### Selection of crystals that contain silicon by density

Which of 11 crystals that contain silicon has a density of 8.04 g/cm³, within a tolerance of 0.30 g/cm³? To answer this, the density is computed for each candidate in turn with r2SCAN in GPAW.

The mean atomic mass of each candidate is already known and is listed in the following table.

```
candidate,mean atomic mass (u)
SiSnPbC (Pmm2),92
Si3Ge5 (Pmm2),56
Si3Ge (C2),39
Ru2SiGe (Heusler),76
PdIrSi2 (Pmm2),89
BaLaAuSi3 (Amm2),93
HfSi2 (fluorite),78
Si3Ge (R-3m),39
W3Si5Ge (Fmm2),85
CoCu2SiS4 (I-42m),43
TiSi (Cmmm),38
```

Earlier results for crystals that contain silicon show that those with a higher mean atomic mass mostly have a higher density, and this tendency guides the choice of candidates.

The first candidate is W3Si5Ge, and its density comes out at 10.26 g/cm³. Because this value is above the target, the next calculation concerns Ru2SiGe, whose mean atomic mass is lower, at 76 u. It returns 9.64 g/cm³. A linear estimate from the last two results puts the target near a mean atomic mass of 53 u. Of the candidates still available, Si3Ge5, at 56 u, is closest, and its calculation yields 4.26 g/cm³. The search ended without a match. The results obtained and the rule that guided the search indicate that the sought crystal would have a mean atomic mass between 56 u and 76 u, yet none of the remaining candidates falls within that range. The closest result was that of Ru2SiGe, at 9.64 g/cm³.